Here 14 crystals of space group Cm that contain tellurium are screened for a volume per atom of 34.4 Å³, with a tolerance of 0.3 Å³, by calculating one candidate after the other with PET-OMat-S in UPET. Each candidate comes with a known mean atomic mass, listed here.

```
candidate     mean atomic mass (u)
Ge7Te3Se3S                   82.87
Na2Sb2TeS3                   64.16
In8TeSeS6                    82.34
Al4TeSe2S                    53.19
Zn2CdTe3                    104.33
Mg5HgTe5S                    82.68
Zn2HgPbTe4                  131.12
Pb7Te3Se3S                  150.16
Ge2SnTe3                    107.80
Sn7Te3Se3S                  105.91
Ag2HgSiTeSe3                101.12
RuTeS                        86.91
BiSb3Te4Se2                 124.26
Sn4Te2SeS5                   80.78
```

The choice of candidates is guided by earlier results for crystals of space group Cm that contain tellurium, in which a higher mean atomic mass has mostly gone together with a larger volume per atom.

First up is Sn4Te2SeS5, with a result of 27.4 Å³. Being too low, this calls for a candidate with a mean atomic mass that is higher. Zn2HgPbTe4, at 131.12 u, gives 34.2 Å³. This is the crystal we were looking for, so the search stops here.